Here we search for the thickness of a film with (110) faces that gives CsKSnCl6 (F-43m) a mean nearest-neighbour distance of 2.6775 Å, with a tolerance of 0.0010 Å, by running MACE-MPA-0 calculations in MACE. Runs are available at 3.7, 7.4, 11.1 and 14.9 Å and at no other settings.

The first run, at 7.4 Å, gives 2.6872 Å. Since the value is too high and one run gives no direction, we probe at 11.1 Å. This gives 2.6977 Å. That was the wrong direction. Turning around, we try 3.7 Å and get 2.6778 Å. This result is close enough to the target, so the search stops after three runs.